Transverse strain of HfW2 (cubic Laves) as a function of strain along [111] under uniaxial stress

At which strain along [111] under uniaxial stress does HfW2 (cubic Laves) reach a transverse strain of 0.132 %, within 0.030 %? Runs with PBEsol in the unnamed code answer this. Only -1, -0.5, +0.5 and +1 % are open for calculation.

First run at +0.5 % gives -0.149 %.

Current result: too low. Because a crystal that is stretched in one direction usually shrinks across it, -0.5 % is the setting to try next. The run gives 0.152 %.

This result is close enough to 0.132 %, and the search ends.